## Biaxial strain in the (0001) plane required for a chosen mean nearest-neighbour distance in AlBiO3 (R-3)

Using the unnamed code at the r2SCAN+D4 level, we searched for the biaxial strain in the (0001) plane giving AlBiO3 (R-3) a mean nearest-neighbour distance of 1.9234 Å, within 0.0020 Å. We can carry out calculations at -1.2, 0, +1.2 and +2.4 %, and at no other settings.

The run at 0 % comes out at 1.9303 Å. The current value is too high. As stretching a crystal usually moves its atoms apart, -1.2 % is the sensible next step, and it gives 1.9194 Å. No setting meets the tolerance. The target of 1.9234 Å lies between the results for the neighbouring settings -1.2 % and 0 %, but neither is close enough. The closer is -1.2 %, at 1.9194 Å. A straight line between the two results reaches the target at about -0.8 %.